Finding the pressure that gives Ga2TeSe (P3m1) a chosen volume per atom

The aim is a volume per atom of 22.81 Å³ for Ga2TeSe (P3m1), within 0.20 Å³, and the setting to vary is the pressure. Each run is a MACE-MPA-0+D3(BJ) calculation in MACE. For this question I work with the settings 0, 2, 4, 6 and 8 GPa only, because those are the ones at which a run can be done.

The first run, at 6 GPa, gives 23.61 Å³. I have a value that is too high. Because pressure lowers the volume per atom, the next setting to try is 8 GPa, and it yields 22.84 Å³. This is close enough to the target of 22.81 Å³, and the search ends after two runs.